We look for a crystal among 11 crystals that contain silicon whose band gap is 4.044 eV, to within 0.200 eV. Each candidate is calculated in turn with PBEsol, using CP2K. Earlier calculations provide the mean nearest-neighbour distance for every candidate, as summarised below.

```
candidate              mean nearest-neighbour distance (Å)
PdPtSi (half-Heusler)                               2.4624
HfSi2O6 (C2)                                        1.6616
SiSb2O7 (P6_3/m)                                    1.8359
ZnCdSi2O6 (R3)                                      1.8473
Ni3IrSi3Ge (Pm)                                     2.3124
Co2RuSi6 (P-3m1)                                    2.2952
Pd2SiGe (Pmn2_1)                                    2.4759
Si7Sn (P-43m)                                       2.4074
WSi2 (P6_222)                                       2.5674
SiGeO4 (P312)                                       1.6563
HfSiGeSnO8 (I-4m2)                                  1.7755
```

In earlier results for crystals that contain silicon, crystals with a larger mean nearest-neighbour distance were mostly found to have a smaller band gap. This is taken into account when selecting the next candidate. For Si7Sn, the first crystal calculated, the result is 0.189 eV. The result lies below the target. We therefore move to a smaller mean nearest-neighbour distance and calculate SiGeO4 (1.6563 Å), which yields 3.938 eV. This crystal therefore meets the requirement, which completes the search.